Out of 9 films that contain germanium, which one has an ionisation energy of 7.647 eV, within 0.100 eV? We calculate ionisation energy one candidate at a time with HSE06 in VASP. Here is the band gap of each candidate, from earlier calculations:

```
candidate        crystal structure    film  band gap (eV)
Ag2GeTeS2(100)                Imm2   8.3 Å            2.0
SiGeN2O(010)                    Cc   5.6 Å            3.5
ZnGeO3(100)                   Pnma  10.1 Å            3.4
In2GeTe(110)                 I-42d   9.0 Å            1.3
Ge2TeSe(11-20)                 R3m   6.1 Å            1.1
MgGeO3(10-11)                  R-3  16.4 Å            4.3
CdGeN2(010)                 Pna2_1  13.7 Å            2.2
SrGeTeO6(11-20)               P312   7.6 Å            3.5
GeSn4Te5(110)                   I4  13.9 Å            1.2
```

Here's a helpful pattern: among films that contain germanium, the band gap and the ionisation energy tend to rise together. A larger band gap mostly means a higher ionisation energy. Our first calculation is for SrGeTeO6(11-20), and it gives 7.865 eV. The value being too high, the search turns to ZnGeO3(100), which has a smaller band gap (3.4 eV). Its calculated value is 7.658 eV. This crystal fits, and the search ends after two runs.